**On the biaxial strain in the (0001) plane required for a prescribed density of ScAlGa2O6 (R3)**

For ScAlGa2O6 (R3), the biaxial strain in the (0001) plane is sought at which the density comes to 5.255 g/cm³, with a tolerance of 0.010 g/cm³. The runs are PBEsol calculations performed in Quantum ESPRESSO 7.5. Runs can be performed at -3, -2, -1 and 0 % and at no other settings.

A first calculation at -3 % gives 5.385 g/cm³. The current value is too high. It is known that stretching a crystal usually lowers its density. The search therefore moves to -2 %, which yields 5.320 g/cm³.

A straight line through the last two runs reaches the target at about -1.0 %. The nearest available setting, -1 %, gives 5.253 g/cm³. The target, 5.255 g/cm³, is thus reached within the tolerance after three runs.